## Searching crystals that contain cadmium for a target linear thermal expansion coefficient at 300 K

Calculations with UPET at the PET-OMAD-S level are applied to 10 crystals that contain cadmium, one at a time, to find a crystal whose linear thermal expansion coefficient at 300 K is 8.2 ×10⁻⁶/K within 0.7 ×10⁻⁶/K.

For each of the candidates, the formation energy has already been calculated in earlier work, and these values are collected in the table below.

<table>
<tr><th>candidate</th><th>formation energy (eV/atom)</th></tr>
<tr><td>Zn2CdSe3 (I-4m2)</td><td>-0.6267</td></tr>
<tr><td>Cd2TeS (R3m)</td><td>-0.4579</td></tr>
<tr><td>MgCd3Te4 (Cm)</td><td>-0.4882</td></tr>
<tr><td>CdPb3S4 (R-3m)</td><td>-0.5424</td></tr>
<tr><td>K4CdP2 (R-3m)</td><td>-0.3387</td></tr>
<tr><td>MgCdSeS (P3m1)</td><td>-0.9507</td></tr>
<tr><td>Zn3CdTe4 (P-43m)</td><td>-0.3892</td></tr>
<tr><td>Cd4SeS3 (P-43m)</td><td>-0.6121</td></tr>
<tr><td>MgCd2Te3 (P3m1)</td><td>-0.5275</td></tr>
<tr><td>Cd4Te3S (P-43m)</td><td>-0.4185</td></tr>
</table>

Earlier results for crystals that contain cadmium point to a common trend: where the formation energy is higher, the linear thermal expansion coefficient at 300 K is mostly larger as well. This relation guided the choice of candidates. Cd2TeS is taken as the first candidate and yields 7.3 ×10⁻⁶/K. The value lies below the target, which points to a candidate whose formation energy is higher. For Zn3CdTe4, with -0.3892 eV/atom, the result is 8.2 ×10⁻⁶/K. The crystal thus satisfies the requirement, and the search concluded after two runs.